**Target minimum direct gap among crystals of space group P2/c**

Goal: a minimum direct gap of 4.028 eV ± 0.050 eV among 8 crystals of space group P2/c. Candidates are calculated one by one (r2SCAN+D3(BJ), VASP 6.6.1). The table lists the formation energy of every candidate, as known from earlier calculations.

```
candidate,formation energy (eV/atom)
ZrCl4,-2.14
Cu2SO4,-0.91
Zn2SO4,-1.33
H8C13O,-0.09
Cd2SO4,-1.34
TeH8C13,0.04
Hg2SO4,-1.10
H8C13S,-0.02
```

In earlier results for crystals of space group P2/c, formation energies and minimum direct gaps mostly move in opposite directions, a higher formation energy going with a smaller minimum direct gap. This guides the choice. The first candidate is Cu2SO4, with a minimum direct gap of 1.224 eV. Too low, hence ZrCl4, with formation energy -2.14 eV/atom, which is lower. It gives 3.993 eV. The result meets 4.028 eV within the tolerance, and this crystal is the one looked for.